**Searching among films that contain tin for a target surface energy**

For a set of 10 films that contain tin, the task is to find one with a surface energy of 0.33 J/m², within 0.05 J/m². Candidates are calculated one by one with PBEsol in the unnamed code. For each candidate, the mean nearest-neighbour distance was already available from earlier calculations:

| candidate | crystal structure | film | mean nearest-neighbour distance (Å) |
|---|---|---|---|
| CuSn(10-10) | NiAs type | 3.6 Å | 2.529 |
| Si3Ge2SnC2(11-20) | P3m1 | 5.4 Å | 2.062 |
| Mg2SiSnN4(100) | I-4 | 4.7 Å | 1.898 |
| CaSnO3(10-11) | R-3 | 13.6 Å | 2.076 |
| Sn3N4(0001) | P6_3/m | 5.2 Å | 2.010 |
| CdSnSb2(11-20) | R3m | 4.6 Å | 2.748 |
| Cu3Sn(001) | Pmmn | 9.6 Å | 2.562 |
| CuAuSn2(11-20) | P312 | 3.7 Å | 2.623 |
| GeSnSb2Te5(010) | Cm | 12.2 Å | 2.840 |
| Si3Ge6SnPb2(10-10) | P31m | 18.7 Å | 2.496 |

Earlier results for films that contain tin show that those with a larger mean nearest-neighbour distance mostly have a lower surface energy. This was used to guide the choice of the next candidate.

The first candidate is Mg2SiSnN4(100), and its surface energy comes out as 1.59 J/m². Since the value is too high, the next candidate is GeSnSb2Te5(010), with a larger mean nearest-neighbour distance of 2.840 Å. Its result is 0.23 J/m². From a straight line through the last two results, the target should lie at a mean nearest-neighbour distance of about 2.771 Å. CdSnSb2(11-20), at 2.748 Å, is the nearest of those left and gives 0.35 J/m². This is within the tolerance, and the search ended after three runs with this crystal.